## Tuning the mean nearest-neighbour distance of GaAlP2 (P-4m2) by biaxial strain in the (110) plane

The aim was to find the biaxial strain in the (110) plane at which the mean nearest-neighbour distance of GaAlP2 (P-4m2) came to 2.3807 Å, within 0.0010 Å. The runs used PBEsol in VASP. Only a fixed set of settings was available for the simulations: 0, +1.2, +2.4 and +3.6 %.

At 0 %, the starting point, the result was 2.3614 Å. The value so far was too low. Since stretching a crystal usually moves its atoms apart, the next run used +2.4 %, which gave 2.3808 Å. This result fell within the tolerance, so no further runs were needed. In all, the search took two runs.